The aim is to find, among 10 point defects in crystals that contain oxygen, a crystal whose change in volume per atom is -2.100 % to within 0.200 %. Candidates are calculated one after another using PET-OMat-S in UPET.

Values of the distance to the site's neighbours, known from earlier calculations, are listed for all candidates below.

```
candidate,crystal structure,defect,mean distance to neighbours (Å)
In2Ge2O7,C2/m,"N-doped, cell of 33 atoms",1.835
Sr4SnO6,R-3c,"In-doped, cell of 44 atoms",2.231
Ba2LaRuO6,P-1,"Se-doped, cell of 40 atoms",2.399
CdO,zinc blende,"Ga-doped, cell of 32 atoms",1.910
ScAlO3,R3c,"Si-doped, cell of 40 atoms",1.837
BaSrTiSnO6,I-4,"Sb-doped, cell of 40 atoms",2.013
Al2GaInO6,Cm,"Hg-doped, cell of 30 atoms",2.343
Sr3AlO4F,I4/mcm,"K-doped, cell of 36 atoms",2.986
ZrTiO4,Pnc2,"Hf-doped, cell of 24 atoms",2.093
TiSi3O8,P2/m,"Er-doped, cell of 48 atoms",2.139
```

Previous calculations on point defects in crystals that contain oxygen show that a larger change in volume per atom is mostly found together with a larger distance to the site's neighbours. The next candidate is chosen with this in mind.

For the first candidate, In-doped Sr4SnO6, the change in volume per atom comes out as 0.157 %. The result is too high, so a crystal with a smaller distance to the site's neighbours is taken next: Ga-doped CdO, with a distance to the site's neighbours of 1.910 Å. It gives -2.106 %. Since the value is sufficiently close to the target of -2.100 %, this is the crystal that was being looked for. The search required two runs.